Finding the biaxial strain in the (10-10) plane that gives Si5Ge2SnC4 (P3m1) a chosen volume per atom

We want the biaxial strain in the (10-10) plane that brings the volume per atom of Si5Ge2SnC4 (P3m1) to 14.79 Å³, to within 0.04 Å³. Calculations with GFN1-xTB in tblite are used to find it. The workflow can run calculations only at -1.5, 0, +1.5 and +3 %.

At +1.5 %, the first calculation gives 15.35 Å³. The current value is too high. Since stretching a crystal usually gives it more volume, the next setting has to lie on the side that corrects this, which is 0 %. It gives 15.06 Å³.

A straight line through the last two runs reaches the target at about -1.4 %. The nearest setting available is -1.5 %, which gives 14.77 Å³. That is close enough to 14.79 Å³ to fall within the tolerance, and the search stops after three runs.